## Matching a wanted formation energy within crystals that contain hafnium

We search 12 crystals that contain hafnium for a formation energy of -0.7840 eV/atom, within 0.1000 eV/atom, calculating one candidate at a time with PBE in VASP. The table lists the mean nearest-neighbour distance of every candidate, taken from earlier calculations.

\begin{tabular}{lrr}
\hline
candidate & structure & mean nearest-neighbour distance (Å) \\
\hline
HfFeCo3Ni3 & P4mm & 2.5015 \\
HfTi2VS8 & P2 & 2.3210 \\
HfB & rock salt & 2.4177 \\
HfSi2Ge2C & Cm & 2.1153 \\
ScHf2Nb & Pmm2 & 3.0503 \\
Zr2Hf4NbN7 & C2/m & 2.2330 \\
ZrHfCo4Si4 & C2/m & 2.3665 \\
ZrHfPb2O6 & P4mm & 2.1528 \\
MgHfZn4 & Pmma & 2.7119 \\
MgHfAl2O6 & R32 & 1.9206 \\
Y3ScZrHfO10 & Cm & 2.1115 \\
HfSiGe2O8 & C2 & 1.7196 \\
\hline
\end{tabular}

Within crystals that contain hafnium, earlier results link a larger mean nearest-neighbour distance to a higher formation energy in most cases. This points the search to the next candidate.

Starting with HfFeCo3Ni3, we obtain a formation energy of -0.1863 eV/atom.

To lower the result, we choose HfTi2VS8, whose mean nearest-neighbour distance of 2.3210 Å is smaller. The calculation gives -1.0617 eV/atom.

The last two results, joined by a straight line, reach the target at a mean nearest-neighbour distance of about 2.3783 Å. Next comes ZrHfCo4Si4, the closest left at 2.3665 Å, which gives -0.7866 eV/atom.

This result lies within the tolerance, which identifies the crystal being searched for.